**Looking through crystals of two elements for a crystal of the right density**

The task is to pick, from 12 crystals of two elements, a crystal whose density is 2.86 g/cm³, within 0.30 g/cm³. The density is computed with PBE+D3(BJ) in the unnamed plane-wave code, one candidate after another.

The mean atomic mass is already known for every candidate, as listed below.

```
candidate    structure  mean atomic mass (u)
HgO             P3_221                   108
TlBi            P4/mmm                   207
BP            wurtzite                    21
HgSe       zinc blende                   140
In2Te3            Immm                   122
CoS             P4/nmm                    45
FeSe2             Pa-3                    71
In2O3             Fdd2                    56
FeSe2        CdI2 type                    71
Mo4Te3            R-3m                   110
GeO2             I-42d                    35
SbI3               R-3                   126
```

In crystals of two elements, the mean atomic mass and density have tended to move together in earlier results: a higher mean atomic mass mostly means a higher density. That guides the search.

1. For the first calculation I took GeO2. The result is 3.63 g/cm³.
2. Too high, so the next choice is BP, whose mean atomic mass is lower at 21 u. The result is 3.03 g/cm³.

With this result the crystal counts as a match for 2.86 g/cm³, and no further candidates need to be checked.